There are 14 crystals of space group Pm to choose from, and the aim is a density of 5.11 g/cm³, within 0.20 g/cm³. Each candidate's density is computed separately at the PET-MAD-S 1.6 level in UPET. The following table lists the known mean atomic mass of all candidates.

| candidate | mean atomic mass (u) |
|---|---|
| Al5Ga3Sb4As4 | 70.7 |
| Zr2Nb2Si3Ge | 65.6 |
| ZrHf2TiSi4 | 76.1 |
| AlGa5As3P3 | 57.8 |
| Ga2In2SbN3 | 66.6 |
| NbMo3C2N2 | 54.1 |
| Si5SnC6 | 27.6 |
| Al2In2SbAs3 | 78.8 |
| Si4GeSnN8 | 29.7 |
| AlGa2BAs4 | 59.6 |
| Al2GaIn5Sb2N6 | 64.1 |
| TaNbW2Si6Ge2 | 79.6 |
| Pd2Pt2Si3Ge | 95.0 |
| Cd4Te2SeS | 102.0 |

Which candidate to try is decided with reference to crystals of space group Pm, for which earlier work shows that a higher mean atomic mass is mostly accompanied by a higher density.

We begin with NbMo3C2N2, which gives 8.45 g/cm³.

Being too high, the result points towards a lower mean atomic mass. The choice falls on Si5SnC6 (27.6 u), which gives 4.07 g/cm³.

Joining the last two results by a straight line suggests a mean atomic mass near 33.9 u. Among those left, Si4GeSnN8 (29.7 u) is the nearest and gives 4.21 g/cm³.

The results so far, read alongside the rule that has steered the search, suggest that the desired crystal should have a mean atomic mass between 29.7 u and 54.1 u. No untried candidate lies in this interval, so the search ends here after three runs, the closest result having been 4.21 g/cm³, for Si4GeSnN8.